Adjustment of biaxial strain in the (0001) plane to set the minimum direct gap of YScB2O6 (R-3)

At which biaxial strain in the (0001) plane does the minimum direct gap of YScB2O6 (R-3) come to 6.045 eV, within 0.010 eV? Runs with HSE03 in VASP were made to find out. The structures used here came from an earlier relaxation with PBE. Only the settings 0, +1, +2 and +3 % were available for the runs.

The first run, at +2 %, gave 6.138 eV.

The value was too high. With only one run, the direction was unknown, so a second run followed at +3 %, giving 6.048 eV. The result fell within the tolerance, and no further runs were needed.